This section describes how I searched 9 sheets that contain thallium for an electron affinity of 5.04 eV (within 0.09 eV), computing the electron affinity for each candidate in turn with rev-vdW-DF2 in Quantum ESPRESSO. Earlier calculations provide the band gap for each candidate, as listed in the following table.

```
candidate              form  band gap (eV)
TlF                3 layers           3.11
Tl4O3              2 layers           0.95
Al2InTlBr8     single layer           2.38
AlTlBr4        single layer           2.67
Ti2Tl2AsPSe10      2 layers           0.84
TlGeF3             2 layers           3.49
TlAuI4         single layer           0.70
TlI                3 layers           2.17
Tl2O               3 layers           0.84
```

Earlier results for sheets that contain thallium show that those with a larger band gap mostly have a smaller electron affinity. I used this to guide the choice of the next candidate.

The first candidate is TlAuI4, whose electron affinity comes out as 5.43 eV. The value is above the target. Moving to a larger band gap, I calculated Tl4O3, whose band gap is 0.95 eV, and found 3.77 eV. To raise the result, I turned to Ti2Tl2AsPSe10, which has a smaller band gap of 0.84 eV. Its result is 5.02 eV. This crystal is therefore the one I was looking for.